## Finding the pressure that gives SnTe (rock salt) a chosen volume per atom

The volume per atom of SnTe (rock salt) is to be brought to 27.93 Å³, within 0.10 Å³, by choosing the pressure. PBEsol calculations in Quantum ESPRESSO are used. Runs can be made at 0, 1.5, 3 and 6 GPa only.

The first run is made at 0 GPa. The result is 30.88 Å³. The last result was too high. In general, pressure lowers the volume per atom. This led to 1.5 GPa as the next setting, with a result of 29.95 Å³. By a linear estimate, the target lies at about 4.8 GPa. The run is made at 6 GPa, the nearest possible setting. It yields 27.92 Å³. This is close enough to the target. The search took three runs in all.